Which of 11 potassium-doped crystals has a change in volume per atom of 3.8 %, within 0.2 %? The change in volume per atom is calculated with PBEsol in Quantum ESPRESSO for one candidate at a time.

Earlier calculations give the distance to the site's neighbours of each candidate, as listed below.

| candidate | crystal structure | defect | mean distance to neighbours (Å) |
|---|---|---|---|
| AgAuF4 | I4/mcm | K-doped, cell of 24 atoms | 2.6499 |
| Rb2PdCl6 | Fm-3m | K-doped, cell of 36 atoms | 3.4470 |
| Ba2ZrHfO6 | Fm-3m | K-doped, cell of 40 atoms | 2.9977 |
| BaAlBO3F2 | P-62c | K-doped, cell of 48 atoms | 2.9511 |
| Li2O | antifluorite | K-doped, cell of 48 atoms | 2.3316 |
| BaFe2AsP | I4mm | K-doped, cell of 25 atoms | 3.6030 |
| RbH | rock salt | K-doped, cell of 54 atoms | 2.8898 |
| LaVGe3 | P6_3/mmc | K-doped, cell of 30 atoms | 3.1298 |
| NaAsF6 | R-3 | K-doped, cell of 32 atoms | 2.5781 |
| RbAgF3 | I4/mcm | K-doped, cell of 30 atoms | 3.0474 |
| SrCd | CsCl type | K-doped, cell of 32 atoms | 3.5197 |

Earlier results for potassium-doped crystals show that those with a larger distance to the site's neighbours mostly have a smaller change in volume per atom. This relation guides the choice among the candidates. The search starts with K-doped RbH, which gives -0.7 %. Too low a result calls for a smaller distance to the site's neighbours. The choice falls on K-doped Li2O, whose distance to the site's neighbours is 2.3316 Å, and it gives 6.2 %. A straight line through the last two results puts the target at a distance to the site's neighbours of about 2.5258 Å. Among the crystals left, K-doped NaAsF6 comes nearest, with 2.5781 Å, and it gives 4.0 %. This crystal meets the target, and the search ends after three runs.